Search among films with (010) faces that contain gold by surface energy

Among 11 films with (010) faces that contain gold, the aim is a surface energy of 1.02 J/m² within 0.04 J/m². Candidates are calculated one after another with PBE in VASP. For each candidate, earlier calculations provide the mean nearest-neighbour distance:

| candidate | crystal structure | film | mean nearest-neighbour distance (Å) |
|---|---|---|---|
| GaAu(010) | Pnma | 5.6 Å | 2.60 |
| CoAuSi2(010) | Pmc2_1 | 18.1 Å | 2.33 |
| CsRbAu2Se2(010) | Amm2 | 14.3 Å | 2.82 |
| CuAuSn2(010) | Imm2 | 10.7 Å | 2.68 |
| AlAuC2N4(010) | C2/m | 4.8 Å | 1.42 |
| CuAuSn8(010) | C222 | 11.8 Å | 2.78 |
| Au2O3(010) | Fdd2 | 6.5 Å | 1.98 |
| Li2Au3Sn(010) | C2/m | 8.4 Å | 2.76 |
| AlAu(010) | P2_1/m | 8.7 Å | 2.56 |
| ZnAuGe2(010) | Pmn2_1 | 13.0 Å | 2.64 |
| In2Au3Bi(010) | C2/m | 8.1 Å | 2.93 |

In earlier results for films with (010) faces that contain gold, those with a larger mean nearest-neighbour distance were mostly the ones with a lower surface energy. This is used to pick the next candidate.

1. The search begins with ZnAuGe2(010), which gives 0.41 J/m².
2. The next candidate, Au2O3(010), has a smaller mean nearest-neighbour distance (1.98 Å), as the last result was too low. It gives 1.07 J/m².
3. The next candidate, CoAuSi2(010), has a larger mean nearest-neighbour distance (2.33 Å), as the last result was too high. It gives 1.35 J/m².
4. Contrary to the rule of thumb, the result for CoAuSi2(010) is further from the target. The mean nearest-neighbour distance alone does not settle the matter, and the search proceeds. Since the result is too high, the next candidate has a larger mean nearest-neighbour distance. GaAu(010), with 2.60 Å, gives 0.70 J/m².
5. The last two results, joined by a straight line, point to a mean nearest-neighbour distance of about 2.47 Å. Taking AlAu(010) (2.56 Å), the closest remaining, gives 1.01 J/m².

Since the result falls within the tolerance of the target, this crystal is the answer and the search ends.